This memo describes a search for the pressure at which Si3Ge (P3m1) has a density of 3.23 g/cm³, with a tolerance of 0.01 g/cm³. The calculations use PBEsol in VASP. Calculations are available only at the following settings: 0, 2, 4 and 8 GPa.

The search begins at 0 GPa, which gives 3.16 g/cm³. With the result too low, the next setting is chosen on the side indicated by physics: pressure raises the density. The run at 4 GPa returns 3.29 g/cm³. A linear estimate from the last two runs places the target near 2.2 GPa. The run is therefore made at 2 GPa, the closest available setting, and gives 3.23 g/cm³. This satisfies the tolerance, and the search is concluded.